### Search over number of layers for a wanted band gap of WSe2 (P6_3/mmc)

The aim was to find the number of layers at which the band gap of WSe2 (P6_3/mmc) reached 1.35 eV, within 0.03 eV. Calculations with PBEsol in PySCF were used to answer this. Before these calculations, the structures had been relaxed with rev-vdW-DF2. Only the settings 1, 2, 3 and 5 layers were available for the runs.

The first run, at 3 layers, gave 1.15 eV.

As the value fell short of the target and one run could not show the direction, a second run was made at 1 layer. It returned 1.65 eV.

The target lay between the results at 1 layer and 3 layers, so the next run was made at 2 layers, between the two. It gave 1.34 eV.

This met the tolerance, and no further runs were needed. In total, three runs were made.

Each run from the steps above appears in the table below, listed in the order of execution.

```
layers,band gap (eV)
3,1.15
1,1.65
2,1.34
```